For ZrS2 (Pca2_1), which share of Zr replaced by Hf gives a lattice parameter b of 6.0079 Å, within 0.0020 Å? We answer this with calculations in the unnamed plane-wave code, using PBEsol. A run may be requested at 0, 25, 50, 75 and 100 %, but not at any other setting.

At 75 %, the starting point, the result is 5.9868 Å.
That is too low, and one run does not show which way to go, so a second run is made at 25 %. It gives 6.0047 Å.
We are closer but not yet there. A run further on, at 0 %, yields 6.0137 Å.
The target of 6.0079 Å lies between the results for 0 % and 25 %, which are neighbouring settings, yet neither result falls within the tolerance. The closer of the two is 25 %, with 6.0047 Å. A straight line between the two results reaches the target at about 16 %.

For reference, the runs are gathered below in the sequence in which they were performed.

| share replaced (%) | b (Å) |
|---|---|
| 75 | 5.9868 |
| 25 | 6.0047 |
| 0 | 6.0137 |